## A crystal with a chosen effective hole mass among crystals of three elements

We look for a crystal among 13 crystals of three elements with an effective hole mass of 2.063 mₑ. A result within 0.070 mₑ counts. Each candidate is calculated on its own with mBJ in VASP. Before these calculations, the structures had been relaxed with a different method, PBE.

Earlier calculations give the band gap for each candidate. They are listed in the table below.

| candidate | band gap (eV) |
|---|---|
| Si4GeC5 (R3m) | 2.780 |
| Sc7InN8 (P2/m) | 1.369 |
| Si2PbC3 (Imm2) | 1.288 |
| YAgO2 (R-3m) | 2.745 |
| In2SbP (Cm) | 0.333 |
| In6P5N (C222) | 0.808 |
| InBiF4 (P2_1) | 3.697 |
| SiTeS (I2_12_12_1) | 1.650 |
| B2TeS2 (I4_1md) | 2.387 |
| Hf3Si3N8 (R3) | 3.846 |
| HfSi3C4 (P3m1) | 1.575 |
| Mg2Zn3O5 (R3m) | 3.098 |
| Ga4AsP3 (Amm2) | 2.103 |

The choice was guided by earlier results for crystals of three elements. In that group, those with a larger band gap mostly have a larger effective hole mass. The first candidate is SiTeS. Its effective hole mass comes out as 0.905 mₑ. The result is below the target. The next candidate should have a larger band gap. We choose InBiF4, at 3.697 eV. It gives 2.056 mₑ. It meets the target within the tolerance. The search needed two runs to find this crystal.